# Sc2Ge2Se2S3 (P3m1): setting the minimum direct gap by biaxial strain in the (0001) plane

Goal: find the biaxial strain in the (0001) plane at which Sc2Ge2Se2S3 (P3m1) has a minimum direct gap of 0.95 eV within 0.01 eV, using rVV10 calculations in VASP. Runs are possible only at -1, -0.5, 0, +0.5 and +1 %.

A first calculation at 0 % returns 0.98 eV. Since the value is too high and a single run cannot tell the direction, -0.5 % is tried next, giving 1.00 eV. The last step led away from the target. Reversing to +1 % gives 0.92 eV. By a linear estimate, the target lies at about +0.44 %. Running at the nearest setting, +0.5 %, yields 0.95 eV. This falls within the tolerance, so the search for 0.95 eV ends with four runs.